The following question is considered: at which biaxial strain in the (0001) plane is a mean nearest-neighbour distance of 2.1172 Å obtained for Ta2VWN4 (P3m1), within 0.0020 Å? It is answered by calculations with PBEsol in VASP 6.6.1. The settings open to calculation are restricted to -3.6, -2.4, -1.2 and 0 %.

The first run, at 0 %, gives 2.1488 Å. The value obtained so far is too high. Since stretching a crystal usually moves its atoms apart, the next run is made at -2.4 %, which gives 2.1281 Å. From a straight line through the two most recent results, the target is expected at about -3.7 %. At -3.6 %, the closest setting available, 2.1168 Å is obtained. This value lies within the tolerance of the target, so the search is concluded after three runs.

For reference, the runs are summarised below in the sequence in which they were made.

| strain (%) | mean nearest-neighbour distance (Å) |
|---|---|
| 0 | 2.1488 |
| -2.4 | 2.1281 |
| -3.6 | 2.1168 |